Calculations with PBEsol, run in GPAW 26.7.0, are used to find the pressure that brings the mean nearest-neighbour distance of K3Sb (Fm-3m) to 3.5533 Å, allowing 0.0050 Å either way. Any answer has to come from a short list, since runs are available at 0, 0.5, 1 and 1.5 GPa and nowhere in between.

We begin at 0 GPa, which yields 3.6244 Å. At this point the value is too high. It is well established that pressure usually brings the atoms closer together, so 0.5 GPa is the sensible next step. It gives 3.5862 Å. On a straight line through the last two points, the target falls at about 0.93 GPa. The closest setting we can use is 1 GPa, and it yields 3.5530 Å. Close enough to the target of 3.5533 Å, that result ends the search.